For AlIn3Cu4O8 (P2/m), we look for the strain along [001] under uniaxial stress at which the uniaxial stress equals -2.2 GPa within a tolerance of 0.2 GPa. The answer is found by running PBEsol calculations in VASP at several settings. Because runs are possible only at -1, -0.5, +0.5 and +1 %, any setting outside this list lies beyond what the data set can address.

The initial run is made at +1 % and gives 2.4 GPa. The value so far was too high, and since more stretching needs more tensile stress, the search moved to +0.5 %, which gave 1.2 GPa.

From a straight line through the previous two points, the target should lie at about -0.92 %. The run at -1 %, the closest setting available, returns -2.3 GPa. As this lies within the tolerance of the target, the search ended at this point.